Adjustment of the volume per atom of AlBP2 (P-3m1) by variation of pressure

The target is a volume per atom of 13.836 Å³ ± 0.050 Å³ for AlBP2 (P-3m1). The pressure is varied, and each setting is evaluated with PBE+D3(BJ) in VASP. Of all conceivable settings, runs are possible only at 2, 4, 6 and 8 GPa.

Starting at 2 GPa gave 13.928 Å³.
As the result is too high and pressure lowers the volume per atom, the search was moved accordingly. With 4 GPa, 13.676 Å³ was obtained.
Between 2 GPa and 4 GPa, two adjacent settings, the target of 13.836 Å³ is crossed, but neither result is close enough to it. The nearest value is 13.928 Å³, for 2 GPa. By linear interpolation, the target would be reached at about 2.7 GPa.